# Control of mean nearest-neighbour distance in NbSF2 (P4/mmm) by biaxial strain in the (001) plane

The objective is a mean nearest-neighbour distance of 2.0606 Å for NbSF2 (P4/mmm), to within 0.0030 Å, by adjusting the biaxial strain in the (001) plane. Each run is a PBEsol calculation in ABINIT 10.8.3. Only the following settings can be evaluated: -4.5, -3, -1.5 and 0 %.

The first run, at 0 %, gives 2.1048 Å. The value so far is too high. Since stretching a crystal usually moves its atoms apart, the next run uses -1.5 %, which gives 2.0830 Å. The linear estimate based on the last two runs is approximately -3.0 %. The closest setting that can be used is -3 %, and it yields 2.0613 Å. This meets the tolerance, and the search is complete after three runs.